We ask what biaxial strain in the (0001) plane brings the volume per atom of BaPbF6 (R-3m) to 16.15 Å³, allowing a deviation of 0.03 Å³. The answer is sought through calculations with optB88-vdW in SIESTA. The calculations, however, can be carried out only at the settings -0.8, 0, +0.8 and +1.6 %, and the answer must therefore be sought among these values.

The search opens with a run at 0 %, which gives 15.78 Å³.

It is known that stretching a crystal usually gives it more volume. With the current value too low, this fixes the side on which the search must continue, and the run with +0.8 % returned 15.96 Å³.

The last two runs, joined by a straight line, suggest that the target is reached at about +1.64 %. We therefore take +1.6 %, the nearest setting, and obtain 16.14 Å³.

This lies within the tolerance, and the search ends here.